The problem is to find the biaxial strain in the (001) plane at which the strain normal to the plane of TaCrP8 (C2) reaches −0.514 %, within 0.100 %. Calculations with PET-OMat-S in UPET are used to answer it. Runs may be carried out at -2, -1, +1 and +2 %, and at no other settings.

The calculation at −1 %, our starting point, gives 0.378 %. We know from physics that a crystal that is stretched in a plane usually gets thinner across it. With the present value too high, the appropriate next setting is +1 %, and the calculation there gives −0.554 %. This agrees with the target within the tolerance, and the search concludes. If the value is taken to vary linearly between the runs, the target of −0.514 % itself corresponds to about +0.91 %.